Finding the share of Se replaced by As that gives ZnSe (wurtzite) a target lattice parameter a

The task is to find the share of Se replaced by As that gives ZnSe (wurtzite) a lattice parameter a of 3.93 Å, to within 0.01 Å. The runs use PBEsol in the unnamed code. Calculations are available only at the following settings: 0, 5.56, 12.5 and 25 %.

The search begins at 12.5 %, with a result of 3.95 Å.

The result exceeds the target. A second run at 0 %, needed to find the direction, yields 3.98 Å.

From the last two runs, a linear estimate gives about 20.8 %. The closest available setting, 25 %, yields 3.93 Å.

This lies within the tolerance of the target, so the search ends after three runs.